We searched for the biaxial strain in the (001) plane that brings the maximum atomic spin moment of MgCo2Sn2S2 (C2/m) to 0.412 μB within 0.020 μB, using PBE in Quantum ESPRESSO. Runs are available only at -4.5, -3, -1.5 and 0 %.

At -3 %, the starting value is 0.047 μB.

That is too low, and one run does not show which way to go, so a second run follows at -1.5 %. It gives 0.421 μB.

That is within tolerance, so no further run is needed. The search took two runs.

By interpolation, the value 0.412 μB itself lies at about -1.54 %.